# Finding the strain along [1-100] under uniaxial stress that gives Ge3N4 (P6_3/m) a wanted minimum direct gap

The aim is to find the strain along [1-100] under uniaxial stress at which Ge3N4 (P6_3/m) has a minimum direct gap of 3.536 eV, to within 0.005 eV. Runs are made with HSE06@PBE in GPAW 26.7.0. Structural relaxation was done first, with PBEsol, and the calculations here were run on the resulting structures. The calculations are limited to 0, +0.5, +1 and +1.5 %, and no other settings are possible.

The first run, at +0.5 %, gives 3.609 eV.
The result lies above the target. To find the direction, a second point is calculated at 0 %. It gives 3.640 eV.
Drawing a straight line through the last two points puts the target near +1.68 %. We run at +1.5 %, the closest setting, and get 3.538 eV.
With this, the target 3.536 eV is met within the tolerance. The search is complete.

For reference, here are the runs described above, listed in the order they were done.

| strain (%) | minimum direct gap (eV) |
|---|---|
| 0.5 | 3.609 |
| 0 | 3.640 |
| 1.5 | 3.538 |